Among 8 crystals that contain nickel, one with a band gap of 4.78 eV is wanted. Results within 0.04 eV count as a match. The band gap comes from PBE0 calculations in VASP, done for one candidate after another. The structures used here come from an earlier relaxation with r2SCAN.

The table below shows the known mean atomic mass of each candidate.

\begin{tabular}{lrr}
\hline
candidate & structure & mean atomic mass (u) \\
\hline
RbNiCl3 & P6\_3/mmc & 50.1 \\
NiCO3 & R-3c & 23.7 \\
Ba2NiWO6 & Fm-3m & 61.3 \\
NiWPb2O6 & Fm-3m & 75.3 \\
La4NiO8 & Cmmm & 57.1 \\
Ta2NiO6 & P4\_2/mnm & 57.4 \\
Sr2NiWO6 & Fm-3m & 51.4 \\
Na2CrNiF7 & Imma & 26.3 \\
\hline
\end{tabular}

We use a trend to guide the search. For crystals that contain nickel, earlier results link a higher mean atomic mass to a smaller band gap in most cases. The search begins with Sr2NiWO6. Its band gap is 4.73 eV. This is too low. The next choice is RbNiCl3, which has a lower mean atomic mass of 50.1 u. Its result is 4.77 eV. This crystal meets the target. No further candidates need to be checked.